Adjusting share of O replaced by N to obtain a given gap between filled and empty levels for YAlO3 (R32)

The question taken up next concerns YAlO3 (R32): which share of O replaced by N gives it a gap between filled and empty levels of 2.41 eV, to within 0.70 eV? It is settled by calculations with PBEsol in the unnamed plane-wave code. Calculations are available at 0, 2.38, 4.17 and 16.67 % and at no other settings.

The first run, at 4.17 %, gives 0.57 eV. This is too low. Since a single run does not show in which direction to move, a second run is made at 0 %. It gives 4.14 eV.

The linear estimate from the last two runs is about 2.0 %, and the nearest available setting, 2.38 %, yields 0.61 eV. No available setting meets the target of 2.41 eV within the tolerance. It lies between the results for 0 % and 2.38 %, which are neighbours, and the nearer one is 0 %, giving 4.14 eV. Joining the two results by a straight line gives about 1.2 %.